For Zr2HfTiO8 (Pm), the biaxial strain in the (001) plane is changed until the density is 6.46 g/cm³, within 0.02 g/cm³. All runs are done with PET-MAD-S 1.6 in UPET. Only the values -2.4, -1.2, 0, +1.2 and +2.4 % can be sampled in the calculations.

At 0 %, the first run gives 6.56 g/cm³. The value so far is too high. We know that stretching a crystal usually lowers its density. The next run therefore used +2.4 %. It gave 6.38 g/cm³.

The last two runs, joined by a straight line, point to about +1.3 %. At +1.2 %, the nearest available setting, the result is 6.47 g/cm³. The target is reached at +1.2 %, where the value is 6.47 g/cm³. This took three runs.